This section searches 14 crystals that contain hafnium for a crystal with a density of 12.6 g/cm³, allowing a deviation of 0.2 g/cm³. Calculations with PET-OMAD-S in UPET are carried out for one candidate after another.

Before the search, the mean atomic mass of all candidates is known. The values are given below.

| candidate | mean atomic mass (u) |
|---|---|
| ZrHfV2Si2Ge2 (Pmm2) | 71.63 |
| HfPd3 (P6_3/mmc) | 124.44 |
| Hf2MoN3 (P-3m1) | 82.49 |
| HfSiO4 (I4_1md) | 45.10 |
| Hf3Ti4N7 (C2/m) | 58.93 |
| HfTi3 (P-6m2) | 80.52 |
| Hf3TiC4 (Pm-3m) | 78.92 |
| Hf2SiGeTe8 (Pmmm) | 123.21 |
| HfSi2N4 (Cc) | 41.53 |
| Hf2Ge (I4/mcm) | 143.20 |
| HfNbN2 (R-3m) | 74.85 |
| Hf2TiCN2 (P3m1) | 74.15 |
| HfV3C4 (Pm-3m) | 47.42 |
| HfMoN2 (P4/mmm) | 75.61 |

In earlier results for crystals that contain hafnium, those with a higher mean atomic mass mostly had a higher density. The search relies on this trend when choosing candidates. For the first candidate, Hf2TiCN2, the calculated density is 11.2 g/cm³. Since the result is below the target, a crystal with a higher mean atomic mass is chosen next. This is Hf2MoN3, whose mean atomic mass is 82.49 u, and its result is 12.6 g/cm³. Since this result is within the tolerance of the target value, the search among the candidates is complete.